What biaxial strain in the (0001) plane gives ZnS (wurtzite) a density of 4.283 g/cm³, within 0.009 g/cm³? PBEsol calculations in Quantum ESPRESSO 7.5 provide the answer. The choice is limited to -3, -2, -1 and 0 %, since runs are possible only there.

Starting at 0 %, the value is 4.220 g/cm³. The value so far is too low. Since stretching a crystal usually lowers its density, the next setting is −2 %, which gives 4.335 g/cm³.

Through the last two results, a straight line meets the target at about −1.1 %, so the next run is at −1 %. It gives 4.278 g/cm³. The search therefore ends, since the result is within the tolerance.

The complete set of runs, in chronological order, is given in the table.

```
strain (%),density (g/cm³)
0,4.220
-2,4.335
-1,4.278
```